Searching crystals that contain germanium for a target mean nearest-neighbour distance

Among 16 crystals that contain germanium, we searched for one with a mean nearest-neighbour distance of 1.9414 Å, within 0.0300 Å, calculating the mean nearest-neighbour distance with CHGNet 0.3.0 in the chgnet package for one candidate at a time. Each candidate is listed below together with its known mean atomic mass.

\begin{tabular}{lrr}
\hline
candidate & structure & mean atomic mass (u) \\
\hline
CuGeO3 & R-3 & 36.83 \\
Si2Ge & P3m1 & 42.93 \\
Si5Ge3 & Cmm2 & 44.79 \\
Co2SiGe & P2\_1 & 54.65 \\
Ge7Sn & Cm & 78.39 \\
PdGe & Pnma & 89.53 \\
Hf2TiGeO8 & P-42m & 50.46 \\
GeFe2O4 & spinel & 35.47 \\
Pd4SiGe3 & P2\_1/m & 83.96 \\
Ba2GeO4 & I4/mmm & 58.76 \\
MnGeO3 & R-3 & 35.11 \\
TiGe3O8 & C2/m & 32.81 \\
Ti2GeO6 & C222 & 29.37 \\
GePb & zinc blende & 139.91 \\
Lu4PdGe8 & Pmm2 & 106.72 \\
HfTiSi2Ge2 & F222 & 71.30 \\
\hline
\end{tabular}

The selection relied on a trend observed earlier for crystals that contain germanium: where the mean atomic mass was higher, the mean nearest-neighbour distance was mostly larger as well.

1. We began with Si5Ge3, which gave 2.3949 Å.
2. This result was too high, so a crystal with a lower mean atomic mass was taken next: Ti2GeO6, with 29.37 u, gave 1.7836 Å.
3. A straight line through the last two results placed the target at a mean atomic mass of about 33.35 u. Of the remaining candidates, TiGe3O8 came closest, with 32.81 u, and gave 1.9099 Å.
4. To raise the result, we selected GeFe2O4, whose mean atomic mass of 35.47 u was higher, and obtained 1.9043 Å.
5. The value for GeFe2O4 did not follow the rule of thumb and lay further from the target. The mean atomic mass alone thus did not decide the outcome, and the search proceeded. As the result was too low, CuGeO3 followed, with a higher mean atomic mass of 36.83 u. It gave 1.9186 Å.

The search among crystals ended here, as this candidate matched the target within the tolerance.